Matching a wanted elastic constant C33 within a set of crystals that contain potassium

Which of 11 crystals that contain potassium has an elastic constant C33 of 41.15 GPa, within 1.00 GPa? We calculate the elastic constant C33 for one candidate at a time, with PET-MAD-S 1.6 in UPET.

The mean nearest-neighbour distance of every candidate is known from earlier calculations. Here they are.

| candidate | structure | mean nearest-neighbour distance (Å) |
|---|---|---|
| CsKF2 | P4/mmm | 2.8643 |
| K2Na3I5 | I4/mmm | 3.2173 |
| KAgI2 | P-3m1 | 3.1963 |
| KSr2AsBr2 | P-6m2 | 3.2057 |
| KSnBi | P6_3mc | 3.2068 |
| K4AsF | R-3m | 2.8748 |
| K2AgI3 | P-3m1 | 3.3107 |
| K6NbVSe8 | R3 | 2.7037 |
| K4BrCl3 | R-3m | 3.1669 |
| K2TaVO6 | P4/mmm | 2.0796 |
| K2Ge2SbP | P3m1 | 2.8436 |

For crystals that contain potassium, earlier results link mean nearest-neighbour distance and elastic constant C33. Where the mean nearest-neighbour distance is larger, the elastic constant C33 is mostly lower. This helps us pick candidates.

1. We begin with K2Ge2SbP and obtain 45.12 GPa.
2. The value is above the target. Next comes CsKF2, whose mean nearest-neighbour distance is larger at 2.8643 Å. The result is 57.28 GPa.
3. This goes against our guide. The result for CsKF2 is further from the target. Clearly the mean nearest-neighbour distance does not decide everything. The search goes on. Being above the target, the result points toward a larger mean nearest-neighbour distance, so we calculate K4AsF (2.8748 Å) and find 40.94 GPa.

With this crystal the search is complete.